Screening films that contain niobium by surface energy

We search 13 films that contain niobium for one with a surface energy of 0.881 J/m², within 0.090 J/m². One candidate at a time is calculated with SevenNet-l3i5 in SevenNet 0.13.0.

The table below lists the mean nearest-neighbour distance for each candidate. These values come from earlier calculations.

```json
[
  {"candidate": "TaNbN2(100)", "crystal structure": "Imm2", "film": "5.9 Å", "mean nearest-neighbour distance (Å)": 2.117},
  {"candidate": "TaNbO5(010)", "crystal structure": "P2_1/m", "film": "3.8 Å", "mean nearest-neighbour distance (Å)": 1.864},
  {"candidate": "ScNbSi4(010)", "crystal structure": "Amm2", "film": "5.5 Å", "mean nearest-neighbour distance (Å)": 2.541},
  {"candidate": "LiNbO2(11-20)", "crystal structure": "P6_3/mmc", "film": "4.3 Å", "mean nearest-neighbour distance (Å)": 2.017},
  {"candidate": "TaNb2C3(010)", "crystal structure": "Immm", "film": "9.0 Å", "mean nearest-neighbour distance (Å)": 2.167},
  {"candidate": "Ti2NbCN2(001)", "crystal structure": "Immm", "film": "18.3 Å", "mean nearest-neighbour distance (Å)": 2.133},
  {"candidate": "NbNi3(100)", "crystal structure": "I4/mmm", "film": "3.6 Å", "mean nearest-neighbour distance (Å)": 2.470},
  {"candidate": "TiNbCu2(100)", "crystal structure": "P2/m", "film": "9.6 Å", "mean nearest-neighbour distance (Å)": 2.607},
  {"candidate": "HfTiNb2C4(010)", "crystal structure": "C2/m", "film": "7.9 Å", "mean nearest-neighbour distance (Å)": 2.154},
  {"candidate": "Ti2NbWO8(001)", "crystal structure": "Immm", "film": "10.2 Å", "mean nearest-neighbour distance (Å)": 1.931},
  {"candidate": "NbVO5(010)", "crystal structure": "Cm", "film": "9.3 Å", "mean nearest-neighbour distance (Å)": 1.766},
  {"candidate": "TiNbO4(010)", "crystal structure": "Cmmm", "film": "3.4 Å", "mean nearest-neighbour distance (Å)": 1.968},
  {"candidate": "NbMo(100)", "crystal structure": "Cmmm", "film": "6.5 Å", "mean nearest-neighbour distance (Å)": 2.666}
]
```

The choice is guided by earlier results for films that contain niobium. In these, the crystals with a larger mean nearest-neighbour distance mostly also have a higher surface energy.

Candidate 1 is Ti2NbCN2(001), with a calculated surface energy of 2.087 J/m².

The value exceeds the target, so a crystal with a smaller mean nearest-neighbour distance comes next. For TaNbO5(010), with 1.864 Å, the result is 0.544 J/m².

Linear estimate: a mean nearest-neighbour distance of about 1.923 Å. Nearest candidate left: Ti2NbWO8(001), with 1.931 Å. Result: 0.607 J/m².

To raise the result, we choose a larger mean nearest-neighbour distance. The candidate LiNbO2(11-20) (2.017 Å) gives 1.638 J/m².

From the last two results, a straight line points to a mean nearest-neighbour distance near 1.954 Å. TiNbO4(010) is nearest among those left, with 1.968 Å, and gives 0.877 J/m².

This result is within the tolerance, so this is the crystal being sought.